This work finds, by PBEsol calculations with Quantum ESPRESSO, the share of Nb replaced by Sb for which the distance to the site's neighbours of Nb2CN (P-6m2) equals 2.5831 Å to within 0.0500 Å. Runs are available at 0, 5.56, 12.5 and 25 % and at no intermediate values.

A first calculation at 5.56 % returns 2.4187 Å. Below target after one run, the search continues at 25 %, with a result of 2.6684 Å. The linear estimate from the last two runs is about 18.4 %. At 12.5 %, nearest to it, the result is 2.4341 Å. Since neither 12.5 % nor 25 % gives a result within the tolerance, no setting is found, even though these neighbours bracket the target of 2.5831 Å. The closest is 25 %, at 2.6684 Å. By linear interpolation, the target corresponds to about 20.4 %.